# Choosing the biaxial strain in the (10-10) plane for a desired volume per atom in TaWMo3P5 (P3m1)

This section determines the biaxial strain in the (10-10) plane for which TaWMo3P5 (P3m1) attains a volume per atom of 14.05 Å³, to within 0.02 Å³, using PBEsol calculations in VASP 6.6.1. It should be kept in mind that the runs are restricted to the settings -2.4, -1.6, -0.8 and 0 %.

The search begins at 0 %, where the result is 14.43 Å³. Stretching a crystal usually gives it more volume, as is known from physics. With the current value too high, this fixes the side on which the next setting lies, and -0.8 % was therefore run. Its result was 14.29 Å³.

By a linear estimate from the two most recent runs, the target lies at about -2.17 %. The calculation at the nearest available setting, -2.4 %, gives 14.05 Å³. With this result the target of 14.05 Å³ is met within the tolerance, and the search ends.